Among 10 crystals of three elements, one with a minimum direct gap of 0.71 eV within 0.10 eV is searched for. Each candidate is calculated in turn with v2-sregTM using VASP. Prior to these calculations, the structures had been relaxed with r2SCAN. The mean atomic mass, already known for each candidate, is listed below.

| candidate | structure | mean atomic mass (u) |
|---|---|---|
| AlGa3Sb4 | P-43m | 90 |
| Nb2MoO8 | Cmm2 | 37 |
| AlGaO3 | R3c | 29 |
| YGaO3 | R3c | 41 |
| Ca2SiO4 | I4/mmm | 25 |
| HfPdGe | half-Heusler | 119 |
| Ca2TeSe | P-6m2 | 72 |
| Ta2MoO8 | Cmm2 | 53 |
| GaBP2 | P3m1 | 36 |
| Zr2N2O | I4/mmm | 45 |

For crystals of three elements, earlier calculations indicate that the minimum direct gap is mostly smaller where the mean atomic mass is higher. Candidates are selected with this in mind.

1. For AlGaO3, the first candidate, the minimum direct gap comes out as 4.39 eV.
2. This is too high, so a crystal with a higher mean atomic mass is taken next: AlGa3Sb4, with 90 u. It gives 0.63 eV.

This crystal is therefore the one that was sought, and the search ends.